**Screening of sheets that contain iodine by energy above the bulk**

Among 12 sheets that contain iodine, a crystal with an energy above the bulk of 0.294 J/m² is sought, within a tolerance of 0.010 J/m². Each candidate is calculated in turn, with PBE+D3(BJ) in VASP 6.6.1.

Earlier calculations provide the mean nearest-neighbour distance for every candidate, as given in the following table.

```
candidate          form  mean nearest-neighbour distance (Å)
ZrHfI2N2       2 layers                                2.451
SbI3           2 layers                                3.025
LiAuI4     single layer                                2.697
NbIBrO     single layer                                2.292
MoAsI          5 layers                                2.625
CdIBr          4 layers                                2.881
CdI2           2 layers                                3.003
AlPd4RuI2      2 layers                                2.709
Hg3AsSe4I  single layer                                2.575
CaNiPI     single layer                                2.627
Sb2I3Cl3   single layer                                2.818
NiI2           4 layers                                2.712
```

In earlier work on sheets that contain iodine, crystals with a larger mean nearest-neighbour distance have mostly shown a lower energy above the bulk. The next candidate is chosen with this in mind.

1. The first calculation, for CaNiPI, yielded 0.391 J/m².
2. As the value is too high, the search moved to a larger mean nearest-neighbour distance, choosing AlPd4RuI2 (2.709 Å). The calculation gave 0.496 J/m².
3. The rule of thumb did not hold for AlPd4RuI2, whose result lies further from the target. The mean nearest-neighbour distance alone is not decisive, so the search proceeds. As the value is too high, the search moved to a larger mean nearest-neighbour distance, choosing CdIBr (2.881 Å). The calculation gave 0.233 J/m².
4. Drawing a straight line through the previous two results pointed to a mean nearest-neighbour distance of about 2.841 Å. Among those left, Sb2I3Cl3 (2.818 Å) was closest. Its result was 0.186 J/m².
5. For Sb2I3Cl3, the result moved in the wrong direction. This shows that the mean nearest-neighbour distance is not all that matters. The search continues with the remaining candidates. As the value is too low, the search moved to a smaller mean nearest-neighbour distance, choosing NiI2 (2.712 Å). The calculation gave 0.292 J/m².

The result matches the target of 0.294 J/m², so this is the crystal that was looked for. The search took five runs.